### Finding a crystal with a given Young's modulus among crystals that contain oxygen

Task: find which of 12 crystals that contain oxygen had a Young's modulus of 132 GPa, within 10 GPa. The Young's modulus was calculated with r2SCAN in VASP 6.6.1, one candidate at a time. The formation energy of each candidate was already known from earlier calculations:

\begin{tabular}{lrr}
\hline
candidate & structure & formation energy (eV/atom) \\
\hline
TiGeO3 & cubic perovskite & -2.15 \\
Ba2BiAsO6 & Fm-3m & -2.17 \\
VAlO4 & Cmcm & -2.88 \\
CdSO4 & Cmcm & -1.56 \\
RuSbO3 & R3c & -1.03 \\
SiO2 & Pbcn & -2.86 \\
CuAgBi2O4 & P-6m2 & -0.86 \\
Ca3GeO & Pm-3m & -1.75 \\
BaSiO3 & cubic perovskite & -2.77 \\
MoO3 & ReO3 type & -2.01 \\
Sr6Si2SO & C2/m & -1.29 \\
YCuO3 & cubic perovskite & -2.11 \\
\hline
\end{tabular}

For crystals that contain oxygen, earlier results showed formation energy and Young's modulus moving in opposite directions: where the formation energy was higher, the Young's modulus was mostly lower. The candidates were chosen accordingly.

First candidate: VAlO4. Its Young's modulus came out as 187 GPa.

To bring the value down toward the target, a higher formation energy was tried: SiO2, at -2.86 eV/atom, which gave 576 GPa.

For SiO2, the result moved away from the target, against the expected trend. The formation energy alone did not settle it. The search was continued. Result too high. Moved to a higher formation energy with CuAgBi2O4 (-0.86 eV/atom): 53 GPa.

The last two results, joined by a straight line, placed the target near a formation energy of -1.16 eV/atom. The nearest candidate left, RuSbO3 at -1.03 eV/atom, was run next and gave 107 GPa.

Fitting a straight line to the last two results pointed to a formation energy of about -1.11 eV/atom. Next was Sr6Si2SO, with -1.29 eV/atom, the nearest available. Result: 50 GPa.

Contrary to the guide, Sr6Si2SO gave a result further from the target, which showed that the formation energy was not all that counted. Search continued. Result too low. Moved to a lower formation energy with Ca3GeO (-1.75 eV/atom): 129 GPa.

The value fell within the tolerance, so the search ended with this crystal.